The pressure needed for a chosen mean nearest-neighbour distance in Ta2NbSi6 (C222)

The question is at which pressure the mean nearest-neighbour distance of Ta2NbSi6 (C222) reaches 2.557 Å, within 0.001 Å. We answer it with PBE calculations in GPAW. The settings we can actually compute are 0, 2.5, 5 and 7.5 GPa, and no others.

At 0 GPa the result is 2.586 Å. The current value is too high, and pressure usually brings the atoms closer together. So the next run uses 2.5 GPa. The result is 2.575 Å. The linear estimate from the last two runs is about 6.6 GPa. The nearest setting we can use is 7.5 GPa: 2.557 Å. That is inside the tolerance. No further runs are needed.